Which of these 13 sodium-doped crystals has a change in volume per atom of 2.92 %, give or take 0.20 %? We go through them one by one, computing the change in volume per atom with PBE in Quantum ESPRESSO.

Each candidate's distance to the site's neighbours is already known from earlier calculations, and the table below lists them:

```
candidate  crystal structure                      defect  mean distance to neighbours (Å)
SrS                rock salt  Na-doped, cell of 32 atoms                            3.059
LiHF2                   R-3m  Na-doped, cell of 64 atoms                            2.254
Sr2LiCoN2           P4_2/mnm  Na-doped, cell of 24 atoms                            2.218
LiAlO2              P4_12_12  Na-doped, cell of 32 atoms                            2.223
Ca4InBi                 P4mm  Na-doped, cell of 24 atoms                            3.841
Rb                       bcc  Na-doped, cell of 32 atoms                            4.634
K2CaC2O6                R-3m  Na-doped, cell of 44 atoms                            2.939
ZnCO3                   R-3c  Na-doped, cell of 40 atoms                            2.335
LiNbO3                   R-3  Na-doped, cell of 40 atoms                            2.334
SrTiO3      cubic perovskite  Na-doped, cell of 40 atoms                            2.812
Li2TaNbO6                 R3  Na-doped, cell of 40 atoms                            2.340
ZrNi2            cubic Laves  Na-doped, cell of 24 atoms                            2.924
Pb3TeSe2                C2/m  Na-doped, cell of 30 atoms                            3.150
```

For sodium-doped crystals, earlier results show that the distance to the site's neighbours and the change in volume per atom mostly move in opposite directions, with a larger distance to the site's neighbours going along with a smaller change in volume per atom, and that guides the search.

We start with Na-doped LiHF2, and its change in volume per atom comes out as 2.60 %.

Since that is too low, Na-doped Sr2LiCoN2, with a smaller distance to the site's neighbours of 2.218 Å, is next. Result: 2.82 %.

With that result, close to 2.92 %, this crystal is the one the search was looking for.